The aim here is to find the biaxial strain in the (0001) plane at which CaAlCuSb2 (P3m1) has a mean nearest-neighbour distance of 2.7201 Å, to within 0.0020 Å, using vdW-DF-C09 in SIESTA. We can run calculations at -0.75, 0, +0.75 and +1.5 %, and at no other settings.

Our first run is at −0.75 % and gives 2.6974 Å.

It is well established that stretching a crystal usually moves its atoms apart. With the current value too low, the sensible next choice is +0.75 %, and it yields 2.7196 Å. That does it. The run at +0.75 % gives 2.7196 Å, which meets the target after two runs.